Calculations with rigid-ion Morse in LAMMPS 22 Jul 2025 determine the biaxial strain in the (10-10) plane at which the mean nearest-neighbour distance of MgZnO2 (R3m) comes to 1.9584 Å, within 0.0007 Å. Runs are available only at -2.25, -1.5, -0.75 and 0 %.

A first calculation at -0.75 % yields 1.9641 Å. It is known that stretching a crystal usually moves its atoms apart. The value so far being too high, -2.25 % was chosen next and gave 1.9571 Å. A setting between -2.25 % and -0.75 %, -1.5 %, is tried next because the target lies there. It gives 1.9605 Å. Settings -2.25 % and -1.5 % are next to each other and their results enclose the target of 1.9584 Å. Neither is close enough. The closer of the two is -2.25 %, at 1.9571 Å. On a straight line between them, the target lies near -1.96 %.